Biaxial strain in the (0001) plane needed for a given mean nearest-neighbour distance in AlGaIn2O6 (R3)

Which biaxial strain in the (0001) plane gives AlGaIn2O6 (R3) a mean nearest-neighbour distance of 2.000 Å, to within 0.002 Å? PBEsol runs in VASP 6.6.1 settle this. Only the settings -1.2, 0, +1.2 and +2.4 % are available for runs.

At 0 % the first run gives 1.977 Å. So far the value is too low, and stretching a crystal usually moves its atoms apart. Hence the next run uses +2.4 %. Result: 2.000 Å. This matches the target of 2.000 Å within the tolerance, so the search ends after two runs.